Effect of biaxial strain in its plane on the minimum direct gap of ZrHfSe2S2 (single layer)

The biaxial strain in its plane at which ZrHfSe2S2 (single layer) attains a minimum direct gap of 1.08 eV, within 0.02 eV, is sought through calculations with optB88-vdW in Quantum ESPRESSO. Structural relaxation preceded the calculations and was done with PBE. The runs are restricted to 0, +1, +2 and +3 %.

Run one, at +1 %, gives 0.88 eV. To learn which way raises the value, which is too low, a second run at +3 % follows, with 1.08 eV. The target of 1.08 eV is thus met within the tolerance.